This search asks at which thickness of a film with (11-20) faces Li2HCl (R-3m) reaches a minimum direct gap of 3.237 eV, within 0.020 eV. GPAW with PBEsol supplies the values. Only the settings 5, 8.3, 11.6 and 15 Å are available for a run, and the search stays within them.

Starting at 8.3 Å, we find 3.427 eV. The result lies above the target, and one run leaves the direction open. We therefore calculate at 11.6 Å and find 3.569 eV. The direction is wrong, so we switch sides and calculate at 5 Å. The result is 3.242 eV. With this value inside the tolerance, no further run is needed.